The aim is to find the biaxial strain in the (10-10) plane at which the mean nearest-neighbour distance of Al2GaN3 (P3m1) reaches 1.9033 Å, within 0.0010 Å. This is determined by calculations with PET-OMat-S in UPET. Calculations are available only at the following settings: -0.75, 0, +0.75 and +1.5 %.

Starting at +0.75 %, the value obtained is 1.9192 Å. With the value too high, the relation that stretching a crystal usually moves its atoms apart determines the side on which to continue. The run at 0 % returns 1.9120 Å. From the last two points, a linear estimate puts the target at roughly -0.91 %. Using -0.75 %, the nearest available setting, the calculation gives 1.9029 Å. This value agrees with the target of 1.9033 Å within the tolerance, so no further run is required.